The question was at which pressure the density of KHf2BiO6 (Amm2) reached 8.871 g/cm³, within 0.040 g/cm³. It was answered with PET-OMAD-S calculations in UPET. Runs were available for 0, 5, 10 and 15 GPa, and only for these.

The search began at 0 GPa, which gave 8.344 g/cm³. It is known that pressure raises the density. With the value too low, 10 GPa was chosen next and gave 8.875 g/cm³. Since this met the target within the tolerance, the search was complete after two runs. By interpolating between the runs, the setting for exactly 8.871 g/cm³ was estimated at about 9.92 GPa.